We want to find, among 11 crystals that contain aluminium, one with a formation energy of -0.38 eV/atom give or take 0.02 eV/atom. Each candidate is calculated in turn using GPAW 26.7.0 with LDA. Earlier calculations give the mean nearest-neighbour distance of all candidates, collected in the following table.

| candidate | structure | mean nearest-neighbour distance (Å) |
|---|---|---|
| Al3Ni | P-6m2 | 2.515 |
| AlBPN | P3m1 | 1.754 |
| Al3InAs3P | Pm | 2.424 |
| Ti6AlSnC2 | Fm-3m | 2.237 |
| Al3Ru2 | I4/mmm | 2.521 |
| Al4SbAs2P | P-42m | 2.434 |
| TaMnAlCo | F-43m | 2.525 |
| AlMo | WC type | 2.720 |
| Al3AsP2 | Imm2 | 2.366 |
| NbMnAlCo | F-43m | 2.525 |
| Al2Ga2As3P | Pm | 2.398 |

Earlier results for crystals that contain aluminium show that those with a larger mean nearest-neighbour distance mostly have a higher formation energy. This guides which candidate to try next.

Our first calculation is for AlMo, with a result of -0.08 eV/atom. That is too high, so we move to a crystal with a smaller mean nearest-neighbour distance: Al2Ga2As3P, at 2.398 Å. It gives -0.41 eV/atom. Going by a straight line through the last two points, the target should sit at a mean nearest-neighbour distance of about 2.427 Å. The best match still available is Al3InAs3P, with 2.424 Å. Its result is -0.41 eV/atom. Below target. Going to a larger mean nearest-neighbour distance, we calculate Al4SbAs2P (2.434 Å) and get -0.39 eV/atom. That matches -0.38 eV/atom within the tolerance, so this crystal is the one, found after four runs.